Search among crystals of 5 elements for a given formation energy

The question is which of 8 crystals of 5 elements reaches a formation energy of −2.96 eV/atom, within 0.09 eV/atom. Each candidate is calculated in turn, with PBE in Quantum ESPRESSO 7.5.

The candidates and their volume per atom, as known from earlier calculations, are as follows.

```
candidate,structure,volume per atom (Å³)
SrCaScVO6,I-4,12.0
In2Tl2IBr2Cl,P4mm,35.1
KSrZrBiO6,F-43m,14.7
BaSrReSnO6,P3m1,20.9
BaSr2TiSn2O9,P-3m1,13.6
LiTiSnSbO6,R3,12.2
BaCaYNbO6,F-43m,14.9
AlGa2SbAs2N2,P3m1,17.8
```

Guide for the search: in earlier results for crystals of 5 elements, the formation energy is mostly higher where the volume per atom is larger.

Run 1 is for AlGa2SbAs2N2. It gives −0.05 eV/atom.

The last result is too high, so the search moves to a smaller volume per atom. SrCaScVO6 (12.0 Å³) gives −2.94 eV/atom.

This is the crystal we were looking for. No further candidate is needed.